At what thickness of a film with (11-20) faces does ZnCdHgSe3 (P3m1) have a minimum direct gap of 1.72 eV, within 0.04 eV? PBEsol runs in VASP are used to find out. The available settings are 4.2, 6.3, 8.4 and 10.5 Å, and nothing in between can be run.

Run one: 10.5 Å, giving 0.96 eV. Already at an end of the range, the first run gave a value that is too low. That leaves settings on one side only. Next is 6.3 Å, which gives 1.26 eV.

The last step went the right way but not far enough. Next comes 4.2 Å, further on. It gives 1.72 eV. Here the search ends, since the result is within the tolerance.

For reference, the runs in the order they were carried out:

```
thickness (Å)  minimum direct gap (eV)
10.5                              0.96
6.3                               1.26
4.2                               1.72
```